Let's find which biaxial strain in the (001) plane brings the density of PdPtSiGe (Pm) to 10.80 g/cm³, within 0.01 g/cm³. The calculations use PBEsol in GPAW. We can only run the calculation at a fixed set of settings, namely 0, +0.5, +1 and +1.5 %.

The first run, at +1.5 %, gives 10.70 g/cm³.

The current value is too low. It is known that stretching a crystal usually lowers its density. Following that, the next setting is +1 %, with a result of 10.75 g/cm³.

A linear estimate from the last two points puts the target near +0.50 %. So we go to +0.5 %, the closest available setting, and get 10.80 g/cm³.

That meets the target of 10.80 g/cm³ within the tolerance. The search took three runs in total.